At which share of Ag replaced by Au does the volume per atom of AlAgO2 (P6_3/mmc) reach 11.435 Å³, within 0.010 Å³? To answer this, calculations with SevenNet-l3i5 in SevenNet are run at several settings. Runs can be made at 0, 25, 50, 75 and 100 %, but not at values in between or beyond these.

At 75 %, the initial run gives a value of 11.530 Å³. This is too high, and a single run does not tell us which way to move, so a second run is made at 50 %. It gives 11.521 Å³. The previous step moved toward the target without reaching it. We therefore continue to 25 %, where the result is 11.463 Å³. Moving further in the same direction, to 0 %, follows from the last step having come up short. The result there is 11.406 Å³. No available setting reaches the target. The two neighbouring settings 0 % and 25 % bracket 11.435 Å³, yet both results miss it by more than the tolerance. Of these, 25 % comes closest with 11.463 Å³, and a linear interpolation places the target at about 13 %.